**Finding the pressure at which BaCrSb2 (I4/mmm) has a desired maximum atomic spin moment**

Calculations with LAK in VASP were used to locate the pressure at which the maximum atomic spin moment of BaCrSb2 (I4/mmm) came to 3.63 μB, within 0.01 μB. Prior to these calculations, the structures were relaxed with PBE. Only the settings 0, 2, 4 and 6 GPa were available for the calculations.

A first calculation was performed at 0 GPa and yielded 3.72 μB. An extreme setting was used first, and its result was too high. This left settings on one side only. Of these, 4 GPa was calculated next, with a result of 3.63 μB. This met the target of 3.63 μB within the tolerance, completing the search after two runs.